The target is a formation energy of −1.081 eV/atom within 0.050 eV/atom. Candidates are 11 crystals of space group P2/m, calculated successively with r2SCAN+D3(BJ) in the unnamed code. Earlier calculations give the mean nearest-neighbour distance of each candidate:

| candidate | mean nearest-neighbour distance (Å) |
|---|---|
| Bi4Te3S3 | 2.8484 |
| Sb4Te4SeS | 2.9524 |
| Al4Se3S3 | 2.3991 |
| HfTiSe2S2 | 2.5019 |
| ZrSeS | 2.6051 |
| Bi4Te4SeS | 3.0307 |
| Hf3TaSe6S2 | 2.5821 |
| ZrTaSn2Se8 | 2.6450 |
| TaPtTe4 | 2.7290 |
| TaPtSe4 | 2.5455 |
| ScTaSb2Cl2 | 2.6349 |

The choice is guided by earlier results for crystals of space group P2/m: those with a larger mean nearest-neighbour distance mostly have a higher formation energy.

1. Bi4Te4SeS is tried first, with a formation energy of −0.352 eV/atom.
2. The value is too high. TaPtTe4, with a smaller mean nearest-neighbour distance (2.7290 Å), gives −0.280 eV/atom.
3. The result of TaPtTe4 moved away from the target, against the rule of thumb, so the mean nearest-neighbour distance is not all that counts. The search continues. Since the value lies above the target, we turn to Al4Se3S3, whose mean nearest-neighbour distance is smaller at 2.3991 Å. It gives −1.068 eV/atom.

This crystal is the one sought, and the search ends.